# Locating a prescribed substitution energy within point defects in crystals that contain silicon

There are 14 point defects in crystals that contain silicon to choose from. We look for one with a substitution energy of 0.98 eV, within 0.10 eV, calculating one candidate at a time with MACE-MPA-0 in MACE. For each candidate, the change in volume per atom is already known from previous calculations. The table below shows these values.

```
candidate     crystal structure                                                             defect  change in volume (%)
Si2GeSnC2                  Imm2                                         Ga-doped, cell of 30 atoms                 -0.26
Si3Ge3N8                     R3                                         In-doped, cell of 28 atoms                  2.95
Mg2SiSnN4                   I-4                                         Zn-doped, cell of 32 atoms                 -0.36
Si5GeN8                      Pm                                         In-doped, cell of 28 atoms                  4.61
CoNi3Si4                     Pm                                         Al-doped, cell of 32 atoms                  0.64
Hf3SiO8                    Immm                                         Sb-doped, cell of 48 atoms                  2.75
Si5C                       P2/m                                          B-doped, cell of 24 atoms                  0.43
HfTi3Si3Ge                   Pm                                         Zr-doped, cell of 32 atoms                  1.11
PdPtSi             half-Heusler                                         Ag-doped, cell of 24 atoms                  0.97
Pd2Si                     P-62m                                         Zn-doped, cell of 27 atoms                  0.57
Zr3Co2Ni2Si5               Pmm2                                         Ru-doped, cell of 24 atoms                  1.36
TiSi                       Pnma                                         Bi-doped, cell of 32 atoms                  3.06
Co3NiSi4                     R3                                         Au-doped, cell of 32 atoms                  2.65
SiGe                       R-3m  C-doped, −1% biaxial strain in the (0001) plane, cell of 28 atoms                 -2.42
```

In earlier results for point defects in crystals that contain silicon, the change in volume per atom and the substitution energy mostly rise together, so a larger change in volume per atom points to a higher substitution energy. This rule informs the choice.

1. A first calculation for Zr-doped HfTi3Si3Ge gives a substitution energy of -0.38 eV.
2. The next candidate, Au-doped Co3NiSi4, has a larger change in volume per atom of 2.65 %, since the last result was too low. It gives 2.81 eV.
3. A straight line through the last two results puts the target at a change in volume per atom of about 1.77 %. Among the remaining candidates, Ru-doped Zr3Co2Ni2Si5 comes nearest with 1.36 %, and it gives 0.09 eV.

The search ends without a match. On the results so far and the rule that guided the search, the wanted crystal should have a change in volume per atom between 1.36 % and 2.65 %. None of the untried candidates lies in that range. The closest result was that of Ru-doped Zr3Co2Ni2Si5, at 0.09 eV.